The task is to find an ionisation energy of 5.406 eV, within 0.060 eV, among 15 films that contain bromine. Candidates are calculated one at a time using PBE in GPAW 26.7.0.

Below is the band gap of each candidate, as obtained in earlier calculations.

```json
[
  {"candidate": "RbKIBr(110)", "crystal structure": "P4/mmm", "film": "3.5 Å", "band gap (eV)": 3.91},
  {"candidate": "Hg2PBr(11-20)", "crystal structure": "R3m", "film": "8.7 Å", "band gap (eV)": 1.32},
  {"candidate": "Ag2IBr(100)", "crystal structure": "P4/nmm", "film": "6.4 Å", "band gap (eV)": 0.51},
  {"candidate": "Na3BrCl2(11-20)", "crystal structure": "P-6m2", "film": "6.0 Å", "band gap (eV)": 4.00},
  {"candidate": "NaBr(110)", "crystal structure": "rock salt", "film": "6.4 Å", "band gap (eV)": 3.39},
  {"candidate": "K5Br2Cl3(100)", "crystal structure": "C2/m", "film": "13.3 Å", "band gap (eV)": 3.77},
  {"candidate": "LiCuHBr(11-20)", "crystal structure": "R3m", "film": "5.6 Å", "band gap (eV)": 2.38},
  {"candidate": "WSBr(001)", "crystal structure": "F-43m", "film": "5.0 Å", "band gap (eV)": 0.25},
  {"candidate": "CuBr(110)", "crystal structure": "zinc blende", "film": "8.1 Å", "band gap (eV)": 1.62},
  {"candidate": "Na2BrF(110)", "crystal structure": "P4/mmm", "film": "5.6 Å", "band gap (eV)": 4.70},
  {"candidate": "NaAgBrCl(11-20)", "crystal structure": "R3m", "film": "4.1 Å", "band gap (eV)": 3.09},
  {"candidate": "KBrO3(11-20)", "crystal structure": "R3m", "film": "9.1 Å", "band gap (eV)": 4.25},
  {"candidate": "CsGeBr3(11-20)", "crystal structure": "R3m", "film": "12.0 Å", "band gap (eV)": 2.24},
  {"candidate": "CuAgBr2(11-20)", "crystal structure": "R3m", "film": "8.4 Å", "band gap (eV)": 0.99},
  {"candidate": "Si3Br(111)", "crystal structure": "–", "film": "10 Å, H-capped, Br at the surface", "band gap (eV)": 0.91}
]
```

In earlier results for films that contain bromine, the band gap and the ionisation energy mostly rose together, with a larger band gap matching a higher ionisation energy. This informs which candidate comes next.

Starting with NaAgBrCl(11-20), we obtain 6.549 eV. To bring the value down, the next candidate has a smaller band gap. This is Si3Br(111) at 0.91 eV, giving 5.367 eV. This crystal falls within the tolerance and is therefore the match. The search took two runs.